# Matching a wanted band gap across crystals that contain magnesium

Which of 16 crystals that contain magnesium has a band gap of 1.8 eV within 0.2 eV? Band gap is calculated one candidate at a time with PBE in CP2K. From previous calculations, the candidates have the following mean nearest-neighbour distances:

| candidate | structure | mean nearest-neighbour distance (Å) |
|---|---|---|
| MgZrB2O6 | R-3 | 1.5429 |
| Mg2SeS | R3m | 2.5203 |
| K2MgZnF6 | Fm-3m | 2.2145 |
| MgCuSb | half-Heusler | 2.7355 |
| MgCu2Sn | P6_3/mmc | 2.5859 |
| MgP2O6 | P4_2/mnm | 1.7528 |
| MgTiIn2N4 | P-6m2 | 2.0969 |
| Mg2SiH2O5 | Imm2 | 1.4798 |
| MgNbC2 | P4/mmm | 2.2288 |
| MgGaInO4 | R3m | 2.0210 |
| MgCu2Se2 | P-4m2 | 2.5512 |
| MgNi | CsCl type | 2.6612 |
| Mg2ZnO3 | P-3m1 | 2.1476 |
| BaSr2MgSi2O8 | P-3m1 | 1.8732 |
| LuY3Mg2 | C2 | 3.4033 |
| Mg3ZnSe2S2 | I4/mmm | 2.6696 |

For crystals that contain magnesium, earlier results link a larger mean nearest-neighbour distance mostly to a smaller band gap. The choice of candidates follows this.

MgTiIn2N4 first. Its band gap comes out as 0.3 eV.

Since the result falls short, the next pick has a smaller mean nearest-neighbour distance: BaSr2MgSi2O8 at 1.8732 Å, yielding 4.6 eV.

Linear estimate for mean nearest-neighbour distance: about 2.0189 Å. Next MgGaInO4, the nearest remaining at 2.0210 Å: 1.8 eV.

Match found after three runs: this crystal meets 1.8 eV within tolerance.